## Searching crystals of space group Pm for a wanted minimum direct gap

We have 12 crystals of space group Pm. We want one with a minimum direct gap of 2.7 eV, give or take 0.1 eV. Each candidate is calculated separately with PBE in VASP 6.6.1. Here is the mean nearest-neighbour distance of each candidate. We know these from earlier calculations.

| candidate | mean nearest-neighbour distance (Å) |
|---|---|
| Mg3Zn2CdTe6 | 2.7489 |
| Ge2SiN4 | 1.7952 |
| ScIn3N4 | 2.1473 |
| KLiH2O2 | 1.4091 |
| HfTiSi2O8 | 1.8557 |
| YScAl2N4 | 1.9659 |
| Y4Sc2GaInN8 | 2.3135 |
| La2YScO6 | 2.1580 |
| Y3Sc4AlN8 | 2.2222 |
| MgGeO2 | 1.9567 |
| Zn4Te2SeS | 2.4731 |
| Al3In2As3N8 | 1.9462 |

Earlier results for crystals of space group Pm show a trend. Those with a larger mean nearest-neighbour distance mostly have a smaller minimum direct gap. We use this to guide the choice. The first candidate is Zn4Te2SeS. Its minimum direct gap comes out at 0.4 eV. We fell short. So we pick Ge2SiN4, which has a smaller mean nearest-neighbour distance of 1.7952 Å. The result is 2.7 eV. That result falls inside the tolerance. The search ends here with this crystal, after two runs.